Target: a longitudinal speed of sound of 7.39 km/s, within 0.10 km/s, among 9 crystals that contain carbon. Candidates are computed one by one using GFN1-xTB in tblite 0.8.0. Listed below is the mean atomic mass of each candidate, already known:

```
candidate    structure  mean atomic mass (u)
Ti3CN2            C2/c                    31
Si3PbC4           Pmm2                    42
HfTi3C4           C2/m                    46
Si9GePb2C12       P3m1                    37
SiGe5C2          P-42m                    52
HfTi5C3N3           Cm                    41
Ti2VCN2             C2                    31
TiV2C3            Immm                    31
Si3Ge4Sn2C         R3m                    62
```

The choice is guided by earlier results for crystals that contain carbon: where the mean atomic mass is higher, the longitudinal speed of sound is mostly lower. Starting with Ti2VCN2, the longitudinal speed of sound comes out as 8.25 km/s. Too high. Next is Si9GePb2C12, with the higher mean atomic mass of 37 u, giving 8.22 km/s. Above the target, hence Si3PbC4 next, whose mean atomic mass of 42 u is higher. Result: 7.62 km/s. A straight line through the last two results puts the target at a mean atomic mass of about 44 u. Closest among those left is HfTi3C4 (46 u), which gives 7.36 km/s. That is within tolerance. This crystal is the one looked for, and the search ends.